The goal is a substitution energy of 0.57 eV, within 0.06 eV, and the candidates are 11 tin-doped crystals. Calculations with PET-MAD-S 1.6 in UPET are done for one candidate at a time.

Previous calculations provide the change in volume per atom for all candidates, summarised here.

```
candidate   crystal structure                      defect  change in volume (%)
AlInSbP                  P3m1  Sn-doped, cell of 36 atoms                 0.391
SrCuSb               P6_3/mmc  Sn-doped, cell of 24 atoms                 0.413
InAgO2               P6_3/mmc  Sn-doped, cell of 32 atoms                 0.234
Al2SbAs                 P-4m2  Sn-doped, cell of 32 atoms                 1.628
InAlSb2                   R3m  Sn-doped, cell of 28 atoms                 0.068
Al3Sb2P                  Imm2  Sn-doped, cell of 30 atoms                 2.541
Ga6Sb3As2P                 Cm  Sn-doped, cell of 24 atoms                -0.114
Ga2InSb2As               P3m1  Sn-doped, cell of 24 atoms                 2.475
AlPd                    P2_13  Sn-doped, cell of 32 atoms                 1.780
Y2AsBr3                P4/mmm  Sn-doped, cell of 24 atoms                 2.749
AlRu                CsCl type  Sn-doped, cell of 32 atoms                 2.170
```

In earlier results for tin-doped crystals, the change in volume per atom and the substitution energy mostly rise together, so that a larger change in volume per atom tends to mean a higher substitution energy. The candidates are picked with this in mind. The search begins with Sn-doped InAgO2. Its substitution energy is 0.12 eV. This is too low, so the next candidate has a larger change in volume per atom: Sn-doped SrCuSb, whose change in volume per atom is 0.413 %. It gives 1.22 eV. A linear estimate from the last two results places the target near a change in volume per atom of 0.307 %. The closest remaining candidate is Sn-doped AlInSbP (0.391 %), which gives 0.58 eV. The result lies within the tolerance, which makes this the crystal the search set out to find.